One candidate at a time, MACE-MPA-0 calculations in MACE 0.3.16 give the mean nearest-neighbour distance of 12 crystals that contain nickel until one reaches 2.504 Å, within 0.010 Å.

Already at hand is the mean atomic mass of every candidate:

| candidate | structure | mean atomic mass (u) |
|---|---|---|
| NiRu7 | Im-3m | 95.77 |
| FeNi2Si | Heusler | 50.33 |
| InNiAg | P3m1 | 93.79 |
| FeNiGe | P6_3/mmc | 62.39 |
| Ti2NiMo3 | Cm | 73.71 |
| Ti2CoNiSi2 | Amm2 | 44.92 |
| HfGaNi2As | I4mm | 88.10 |
| LaCo3Ni2 | Cmmm | 72.18 |
| Mn2CoNiSb2 | R3m | 78.50 |
| Mn3FeNi12 | Im-3m | 57.81 |
| NiSi2 | P-3m1 | 38.29 |
| GaNi3N | Pm-3m | 51.96 |

In earlier results on crystals that contain nickel, mean atomic masses and mean nearest-neighbour distances mostly rise together: a higher mean atomic mass, a larger mean nearest-neighbour distance. That guides the choice.

Starting with FeNi2Si gives 2.459 Å. Too low. A crystal with a higher mean atomic mass comes next: Mn3FeNi12, at 57.81 u. It gives 2.510 Å. The search ends here, after two runs. This crystal is the one sought.